Sequential MACE-MPA-0 calculations in MACE are used to identify, among 11 crystals that contain strontium, a crystal with a bulk modulus of 41.17 GPa within 5.00 GPa. The mean nearest-neighbour distance of the candidates, known from previous calculations, is listed below.

```
candidate,structure,mean nearest-neighbour distance (Å)
SrNb2PbO6,Fm-3m,2.2216
SrTi2PbO6,Fm-3m,2.1443
Sr2TiZnO6,P4/mmm,2.1233
Sr3HfMoO7,I4mm,2.1835
Sr5TeSe4,I4/m,3.1288
SrIn2SbP,P6_3mc,2.8644
Sr2ZrSnO6,P4/mmm,2.2320
SrZn2Si2,Imm2,2.6835
Ba2SrTi3O9,P-3m1,2.1636
Sr3CaZn2N4,Amm2,2.1104
BaSrIrO4,I4mm,2.1901
```

Previous results for crystals that contain strontium establish a tendency for the bulk modulus to be lower where the mean nearest-neighbour distance is larger. The search makes use of this.

1. Initial candidate: Sr2TiZnO6, with 118.70 GPa.
2. The next candidate, SrZn2Si2, has a larger mean nearest-neighbour distance of 2.6835 Å, chosen because the last result was too high. Its result is 57.16 GPa.
3. From a linear fit to the last two results, the target corresponds to a mean nearest-neighbour distance near 2.8291 Å. SrIn2SbP, at 2.8644 Å, is calculated next: 39.06 GPa.

The crystal therefore matches the target of 41.17 GPa within tolerance, after three runs.